**Which of the crystals that contain yttrium reaches the wanted band gap?**

The goal is a band gap of 0.9 eV, within 0.1 eV, among 9 crystals that contain yttrium. We calculate candidates one by one with r2SCAN in the unnamed plane-wave code. We start from the mean nearest-neighbour distance of each candidate, which earlier calculations provide. These values appear in the table below.

| candidate | structure | mean nearest-neighbour distance (Å) |
|---|---|---|
| YScN2 | C2/m | 2.30 |
| Li2YSbTe2Se2 | P2/m | 2.89 |
| YAlN2 | C2/m | 2.03 |
| La2YCu3O6 | C2/m | 1.95 |
| YSc4N5 | Immm | 2.25 |
| YScSb | P4/nmm | 3.09 |
| YScO3 | Cm | 2.10 |
| YSc2Al2N5 | R3m | 2.18 |
| LuYNi2Sb2 | P-4m2 | 2.71 |

Earlier results for crystals that contain yttrium show that those with a larger mean nearest-neighbour distance mostly have a smaller band gap. We use this to guide the choice. For LuYNi2Sb2, the first candidate, we get 0.3 eV. The value falls short, and YScN2 (mean nearest-neighbour distance 2.30 Å, which is smaller) comes next, giving 0.5 eV. We need a higher result, so we take YSc2Al2N5, with a smaller mean nearest-neighbour distance of 2.18 Å. The calculation gives 0.7 eV. From the last two points, a straight line gave about 2.06 Å for the mean nearest-neighbour distance at the target. YAlN2, with 2.03 Å, was nearest among those left and gave 0.9 eV. The search therefore ends with this crystal as the one we are looking for.